## Finding the biaxial strain in the (0001) plane that gives MgGaInO4 (R3m) the wanted volume per atom

The goal is a volume per atom of 12.293 Å³ for MgGaInO4 (R3m), within 0.020 Å³. We change the biaxial strain in the (0001) plane and calculate the volume per atom with optB88-vdW, using CP2K. The available settings are -1.6, -0.8, 0, +0.8 and +1.6 %. No other values can be used.

At 0 %, the first run gives 12.189 Å³.

The current value is too low. Because stretching a crystal usually gives it more volume, the next setting is +1.6 %. This run gives 12.407 Å³.

We draw a straight line through the last two results. It meets the target at about +0.76 %. We run at +0.8 %, the closest setting we have, and get 12.297 Å³.

The result at +0.8 % is 12.297 Å³. This is close enough to 12.293 Å³, so we stop here.